Target: an effective electron mass of 0.41 mₑ, within 0.01 mₑ. The candidates are 10 crystals of space group R3m. Their effective electron mass is calculated one by one with r2SCAN+rVV10 in VASP 6.6.1. Before these calculations, the structures had been relaxed with PBEsol. The band gap of every candidate is known from earlier calculations. It is listed below.

```
candidate,band gap (eV)
Cd5Se2S3,1.067
Sc3PO7,5.323
Na2TeBr3Cl3,2.254
MgGeN2,0.595
Zn5Se2S3,2.008
Sc2AlGa2N5,1.142
Mg5Se2S3,3.267
Si9Ge,0.695
Cu2IBr,1.014
ZrSi2N4,2.585
```

Earlier results cover crystals of space group R3m. In them, a larger effective electron mass usually accompanies a larger band gap. That trend guides which candidate comes next.

First candidate: Cd5Se2S3. The calculation gives 0.12 mₑ. This lies below the target. The search moves to a larger band gap. The candidate is Sc2AlGa2N5 (1.142 eV), and it gives 0.41 mₑ. It matches the target of 0.41 mₑ. The search stops after two runs.